**Control of the maximum atomic spin moment of CoNiCu2 (Pmm2) by share of Cu replaced by Pd**

Using SIESTA 5.4.2 with PBEsol, we search for the share of Cu replaced by Pd that brings the maximum atomic spin moment of CoNiCu2 (Pmm2) to 1.64 μB within 0.01 μB. Geometries come from an earlier relaxation with PBE. Calculations are available only at 0, 25, 50, 75 and 100 %.

The first run, at 50 %, gives 1.81 μB. Too high, but the trend is not yet known. A second run at 100 % yields 1.88 μB. The step went the wrong way, so 25 %, on the other side, follows. It gives 1.72 μB. Moving further in the same direction, to 0 %, yields 1.64 μB. This meets the target of 1.64 μB within tolerance, ending the search after four runs.